I want to find which of the 12 crystals of space group P1 reaches a band gap of 1.05 eV, within 0.20 eV. To answer this I calculate one candidate at a time with HSE06 in VASP 6.6.1. I did not relax the structures in this step. They had been relaxed with PBEsol beforehand. For each candidate I already have the mean atomic mass:

```
candidate,mean atomic mass (u)
K4ZnCd3O6,46.79
InAgTeSe,107.32
ZrHfTi2O8,41.12
Cd2GeSnP4,67.51
SiGe3As4O2,57.77
SiGe3N4O2,33.40
TiSi2GeN4O2,26.47
ZrTiSi2O8,26.94
Hf2Sn2SeS7,74.82
Si20Ge2SnPb,43.04
Al5InAs2P4,43.62
Li2Sb2Se3S,65.80
```

Earlier results for crystals of space group P1 show that those with a higher mean atomic mass mostly have a smaller band gap. This relation guides the choice among the candidates. For InAgTeSe, the first candidate, I get 0.00 eV. The value lies below the target, which points to a lower mean atomic mass. The next candidate is Hf2Sn2SeS7, with 74.82 u, and it yields 0.67 eV. From the last two runs, a straight line reaches the target at a mean atomic mass of about 56.39 u. I took SiGe3As4O2 (57.77 u), the nearest one left, and got 1.14 eV. That settles it: SiGe3As4O2 gives 1.14 eV, which meets the target. Total: three runs.